Finding the thickness of a film with (111) faces that gives TiGa3 (Cu3Au type) a chosen surface energy

We want to know at which thickness of a film with (111) faces the surface energy of TiGa3 (Cu3Au type) reaches 0.810 J/m², within 0.020 J/m². We answer this with PBEsol calculations in the unnamed plane-wave code. Runs are available at 4.5, 6.8, 9.1 and 11.4 Å and at no other settings.

The search opens with a run at 9.1 Å, which gives 0.626 J/m².

That is below the target. To learn which way to go we need a second point, and at 11.4 Å the result is 0.567 J/m².

The last step went the wrong way, so the next run is at 6.8 Å, on the other side. It gives 0.798 J/m².

So 6.8 Å is the setting we were looking for. It gives 0.798 J/m², close enough to 0.810 J/m².

For reference, the runs are listed below in the order in which they were made.

```
thickness (Å)  surface energy (J/m²)
9.1                            0.626
11.4                           0.567
6.8                            0.798
```